### Band gap of NaZnHCl2 (Pmmm) as a function of pressure

Target: a band gap of 3.531 eV (within 0.002 eV) for NaZnHCl2 (Pmmm). The pressure is varied and each setting is calculated with HSE06@PBE in GPAW. The geometries were relaxed with PBE prior to these calculations. Calculations are available only at 0, 5, 10, 15 and 20 GPa.

First run: 5 GPa, giving 3.524 eV.

The value is below the target. With one point the direction is unknown, so the next run is at 0 GPa, giving 3.530 eV.

This is within the tolerance of the target, and the search ends after two runs.